For MgZn2CdTe4 (Cm), the biaxial strain in the (001) plane is varied until the band gap reaches 1.08 eV within 0.01 eV. Each run is a PBE calculation in VASP 6.6.1. No values are stored for settings other than 0, +0.75, +1.5 and +2.25 %.

First, at 0 %: 1.10 eV. A first run at the edge of the range gave a value that was too high. Because settings remain on one side only, +0.75 % is tried next. It gives 1.08 eV. That result is close enough to 1.08 eV, and the search stops after two runs.